Biaxial strain in its plane needed for a chosen minimum direct gap in GaTe (single layer)

This search uses HSE06@PBE in GPAW to find out at which biaxial strain in its plane the minimum direct gap of GaTe (single layer) comes to 2.91 eV, within 0.04 eV. For the record, PBEsol was used to relax the crystal structures before these values were calculated. Runs can be done only at -2.4, -1.2, 0, +1.2 and +2.4 %, and at no other settings.

We start at 0 %, which gives 2.74 eV. The result falls short of the target. To see which way to go, a second run at +2.4 % follows, giving 2.15 eV. Drawing a straight line through the last two results puts the target near -0.7 %. We run the nearest available setting, -1.2 %, and get 2.88 eV. This result is within tolerance, and the search is done.